### Screening of crystals that contain oxygen for a target elastic constant C13

Among 8 crystals that contain oxygen, a crystal with an elastic constant C13 of 103.0 GPa within 1.0 GPa is sought. The elastic constant C13 is calculated for one candidate at a time, with PBEsol+D3(BJ) in SIESTA.

The volume per atom of each candidate is known from earlier calculations and is listed below.

| candidate | structure | volume per atom (Å³) |
|---|---|---|
| Al2O3 | R-3c | 8.50 |
| LuAl3O6 | R3 | 9.42 |
| Ba2AgSbO6 | I4/m | 14.27 |
| ZnSnO3 | R32 | 11.37 |
| Ca2MgO3 | P-3m1 | 11.92 |
| CdSnO3 | R32 | 12.90 |
| In2O3 | R-3c | 12.82 |
| GeO2 | rutile | 9.56 |

A trend is known from earlier results for crystals that contain oxygen: a larger volume per atom mostly goes with a lower elastic constant C13. It is applied here to guide the choice. The elastic constant C13 of LuAl3O6, taken first, comes out as 104.6 GPa. As the last value lies above the target, GeO2, with a larger volume per atom of 9.56 Å³, follows. It yields 157.0 GPa. The result for GeO2 moved away from the target, against the rule of thumb, so the volume per atom is not all that counts. The search is continued. With the result too high, Ba2AgSbO6 is calculated next, as its volume per atom of 14.27 Å³ is larger. The value obtained is 96.9 GPa. A smaller volume per atom is sought because the last value is too low. The candidate CdSnO3 (12.90 Å³) is taken and gives 103.0 GPa. This is the crystal that was looked for. The search is concluded after four runs.